### Band gap of crystals of space group I-4: search for a target value

Calculations with r2SCAN+rVV10 in VASP determine the band gap of 12 crystals of space group I-4, one at a time, until one comes to 3.92 eV, within 0.20 eV. Geometries were taken from a prior relaxation with r2SCAN. Known values of the mean atomic mass for all candidates are given below.

\begin{tabular}{lr}
\hline
candidate & mean atomic mass (u) \\
\hline
AlGaInBiSb4 & 113.4 \\
HfSnS4 & 70.9 \\
MgHg4S5 & 98.7 \\
Hf2SiGeO8 & 48.8 \\
KLaZrSnO6 & 48.4 \\
SrMgZrSnO6 & 41.8 \\
GaCuHg2S4 & 82.8 \\
Cu2HgSnSe4 & 95.3 \\
ZnGa2Te4 & 102.2 \\
MgZnSi2As4 & 55.7 \\
ZnGa2S4 & 47.6 \\
ZnIn2S4 & 60.5 \\
\hline
\end{tabular}

Among crystals of space group I-4, a higher mean atomic mass has mostly gone with a smaller band gap in earlier results. The search uses this to pick the next candidate.

A first calculation for AlGaInBiSb4 yields 0.00 eV.

This is too low, so a crystal with a lower mean atomic mass is next: ZnIn2S4, at 60.5 u. It gives 2.05 eV.

Since the value is below the target, ZnGa2S4 is chosen for its lower mean atomic mass of 47.6 u. Its result is 2.90 eV.

The target lies above this value, so SrMgZrSnO6, at a lower mean atomic mass of 41.8 u, is calculated next: 3.97 eV.

This is the crystal sought. The search took four runs.